Goal for SiH9C3Cl (P2_1/m): find the pressure at which its lattice parameter a reaches 5.664 Å, within 0.030 Å. We calculate this with r2SCAN+D3(BJ)-ATM in the unnamed plane-wave code. The available settings are limited to 0, 2, 4 and 8 GPa, and the answer must be sought among these.

We started at 2 GPa and got 5.837 Å.

With the value too high and knowing that pressure usually shortens the lattice parameters, we step over to 4 GPa. That run gives 5.679 Å. That is within the tolerance, so the search stops here after two runs.